Crystals that contain lanthanum: looking for a given elastic constant C11

The task is to find which of 11 crystals that contain lanthanum has an elastic constant C11 of 65 GPa, within 10 GPa. We calculate the elastic constant C11 for one candidate at a time with MACE-MPA-0 in MACE. For each candidate, the volume per atom is known from previous calculations:

```
candidate            volume per atom (Å³)
LaYTi2O6 (Fm-3m)                    12.12
LaTlSeS (R3m)                       31.47
LaCrSi (P4/nmm)                     21.04
La2MgHfO6 (R3)                      13.41
LaInRh2Sn (I4mm)                    22.92
LaTaSi2O8 (I-4)                     10.96
La2Ti2SeO5 (P4/mmm)                 14.75
BaLaZn2Ge2 (P-6m2)                  25.73
NaLaTa2O6 (Fm-3m)                   13.02
LaYO3 (P3m1)                        15.28
LaYH2O2 (P4/nmm)                    14.01
```

Within crystals that contain lanthanum, earlier results link the two properties. Crystals with a larger volume per atom mostly have a lower elastic constant C11, and we pick the next candidate with this in mind.

1. We start with NaLaTa2O6, which gives 396 GPa.
2. Since the result is too high, the next candidate should have a larger volume per atom. We take LaTlSeS (31.47 Å³) and get 68 GPa.

This crystal meets the target of 65 GPa within the tolerance, so we stop after two runs.